The question is which of 11 crystals of space group P4/mmm that contain sulfur has a minimum direct gap of 0.4 eV, within 0.1 eV. The minimum direct gap is calculated with HSE06@PBE in GPAW 26.7.0, one candidate at a time. The crystal structures had been relaxed beforehand with PBE. Already known for each candidate is the mean atomic mass, listed as follows.

```
candidate,mean atomic mass (u)
HfPbSO2,89.95
CaPbS2,77.85
Pb6TeSe2S3,135.41
Li6S2ICl,26.81
Ba3ZnP2S,81.63
Hf2SeSF4,68.00
Pb2TeS,143.51
BaSrSO,68.25
SrLi4S2Br2,37.70
Hf2SeSCl4,76.23
Pb2SeS,131.36
```

For crystals of space group P4/mmm that contain sulfur, earlier results show that a higher mean atomic mass mostly goes with a smaller minimum direct gap, and this guides the choice. The search starts with CaPbS2, which gives 1.2 eV. Too high. Moving to a higher mean atomic mass, the next candidate is HfPbSO2 (89.95 u), which gives 2.1 eV. For HfPbSO2, the result departs from the target despite the rule of thumb. The mean atomic mass is evidently not the only factor, and the search proceeds. Since the result lies above the target, the next candidate should have a higher mean atomic mass. The choice is Pb6TeSe2S3 (135.41 u), giving 0.4 eV. This crystal matches the target, and the search ends here.